The biaxial strain in the (100) plane at which the band gap of ZnCdBr2Cl2 (Cm) reaches 2.846 eV, within 0.010 eV, is determined from PBE+D3(BJ) calculations performed with VASP. The search was confined to the discrete settings 0, +1, +2 and +3 %.

At 0 %, a value of 3.051 eV is obtained.

The value from the first run at an extreme setting was found to be too high, which left settings on one side only. +1 % was taken next and gave 3.008 eV.

The direction is confirmed but the distance is too short, so the next run is placed at +3 %. It results in 2.844 eV.

With this value, the target of 2.846 eV is reached within the tolerance after three runs, and the search was stopped.